## Finding the share of V replaced by Nb that gives V3Sn (Pm-3n) a chosen density

This page records a search for the share of V replaced by Nb at which the density of V3Sn (Pm-3n) comes to 7.91 g/cm³, with a tolerance of 0.10 g/cm³. All runs use PBE in VASP. The set of possible runs is fixed: 0, 16.7, 66.7, 83.3 and 100 %.

At 0 %, the first value obtained is 7.38 g/cm³. The first run used the setting at one end of the range, and its value came out too low. That leaves only the settings on one side, so 66.7 % is tried next. It gives 8.33 g/cm³.

Drawing a straight line through the last two results puts the target at roughly 37 %. We therefore run at 16.7 %, the closest setting available, and get 7.62 g/cm³. Between the neighbouring settings 16.7 % and 66.7 % the result crosses 7.91 g/cm³, but neither run is within the tolerance, so no available setting will do. The closest result is 7.62 g/cm³, from 16.7 %. A linear estimate places the target at about 37 %.